The question is at which strain along [110] under uniaxial stress the density of LiAg7 (Fm-3m) comes to 9.63 g/cm³, within 0.01 g/cm³. It is settled by PET-OMAD-S calculations run in UPET. Possible settings: -1.6, -0.8, 0, +0.8 and +1.6 % only.

At 0 % the result is 9.68 g/cm³. Next run: +1.6 %, chosen because the value is too high and stretching a crystal usually lowers its density. It gives 9.63 g/cm³. The search ends with this run, as the result lies within the tolerance.